## The strain along [100] under uniaxial stress needed for a given volume per atom of Cd3TeS2 (Cmc2_1)

Calculations with LDA in CP2K 2026.2 are used to find at which strain along [100] under uniaxial stress the volume per atom of Cd3TeS2 (Cmc2_1) equals 27.264 Å³, within 0.010 Å³. Calculations are available only at 0, +1.2, +2.4 and +3.6 %.

Starting at +1.2 %, the result is 27.191 Å³. The value found up to this point is too low. Stretching a crystal usually gives it more volume, so the search moves to +3.6 %, where the result is 27.332 Å³. A straight line through the last two runs reaches the target at about +2.4 %. The nearest available setting is +2.4 %, which gives 27.268 Å³. Since the value is now within the tolerance, no further runs are needed. The search took three runs in all.